## Which biaxial strain in the (001) plane gives HfTiO4 (Cmmm) the wanted band gap

The task for HfTiO4 (Cmmm) is to find the biaxial strain in the (001) plane that brings its band gap to 3.69 eV, within 0.01 eV, using HSE06 calculations in VASP. For the structures, a prior PBEsol relaxation was used. Only -1.6, -0.8, 0, +0.8 and +1.6 % are available as settings for the runs.

A first run is made at 0 % and gives 3.72 eV.

Above target so far. To find out which way to go, the next run is at -0.8 % and gives 3.76 eV.

The target should fall at about +0.60 %, going by a straight line through the last two runs. +0.8 % is the nearest available choice and gives 3.69 eV.

This meets the tolerance. Search finished.